Biaxial strain in the (10-10) plane required for a target density in Mg2Al3InO8 (R-3m)

This memo describes a search for the biaxial strain in the (10-10) plane at which Mg2Al3InO8 (R-3m) has a density of 4.35 g/cm³, within 0.01 g/cm³. Each run is a calculation with PBEsol in VASP. Runs are possible at -4.5, -3, -1.5 and 0 % and at no other setting.

The first run, at 0 %, gives 4.27 g/cm³.

The value so far is too low. Since stretching a crystal usually lowers its density, the next run moves to -1.5 %, which gives 4.35 g/cm³. That is within the accepted range of the target, so the search finishes here.